# Searching crystals of space group Pnnm for a crystal with a target Grüneisen parameter

The task was to identify, among 11 crystals of space group Pnnm, a crystal with a Grüneisen parameter of 1.393 ± 0.010. I calculated candidates one by one using PBEsol in VASP 6.6.1. The formation energy of each candidate is known from earlier calculations and is listed below.

| candidate | formation energy (eV/atom) |
|---|---|
| OsAs2 | −0.245 |
| FeAs2 | −0.352 |
| OsP2 | −0.595 |
| CuSe2 | −0.116 |
| FeS2 | −0.708 |
| RuAs2 | −0.419 |
| CaBr2 | −2.179 |
| RuSe2 | −0.461 |
| RuP2 | −0.696 |
| CdCl2 | −1.094 |
| FeSe2 | −0.468 |

To choose among the candidates, I rely on earlier results for crystals of space group Pnnm, which show that those with a higher formation energy mostly have a larger Grüneisen parameter. My first calculation was for CdCl2. It gave 1.299. To bring the value up, I picked RuP2, with a higher formation energy (−0.696 eV/atom), and got 1.229. Contrary to the rule of thumb, RuP2 lies further from the target. The formation energy is evidently not all that counts, and I went on with further candidates. To bring the value up, I picked OsAs2, with a higher formation energy (−0.245 eV/atom), and got 1.391. This crystal is the one I was looking for.